### Finding the biaxial strain in the (0001) plane that sets the mean nearest-neighbour distance of W2MoN3 (P-6m2)

For W2MoN3 (P-6m2), the biaxial strain in the (0001) plane is changed until the mean nearest-neighbour distance is 2.1627 Å, within 0.0010 Å. All runs are done with PBEsol in the unnamed plane-wave code. Only the values -2, -1, 0, +1 and +2 % can be sampled in the calculations.

We start at +2 %. The result is 2.1699 Å.

The value is too high at this point. We moved to +1 %, since stretching a crystal usually moves its atoms apart. The new value is 2.1631 Å. This is within the tolerance of the target. The search ends here.